So, for CdCu2SnSe4 (I-42m): which share of Se replaced by S brings its volume per atom to 23.444 Å³, to within 0.200 Å³? We'll work it out with MACE-MPA-0, using MACE. Keep in mind that the choices are 0, 25, 50, 75 and 100 %. We can't do a run at any other setting.

At 100 %, the result is 21.766 Å³. Here the first run already used the outermost setting and landed too low. With only one side left to try, we take 50 %, and the result is 23.463 Å³. That lands inside the tolerance around the target of 23.444 Å³, so we stop.